We look for the pressure that gives VO2 (P4_2/mnm) a volume per atom of 9.61 Å³, within 0.02 Å³, using HSE12s calculations in the unnamed code. The available runs cover 0, 2.5, 5 and 10 GPa and nothing in between.

The search opens at 10 GPa, where the result is 9.28 Å³.

So far the result is too low, and pressure lowers the volume per atom. That points the search toward 5 GPa, where the value becomes 9.43 Å³.

Treating the change between the last two runs as linear, we expect the target near -1.0 GPa. The run at 0 GPa, the nearest available, gives 9.60 Å³.

This result falls inside the tolerance, and the search stops here.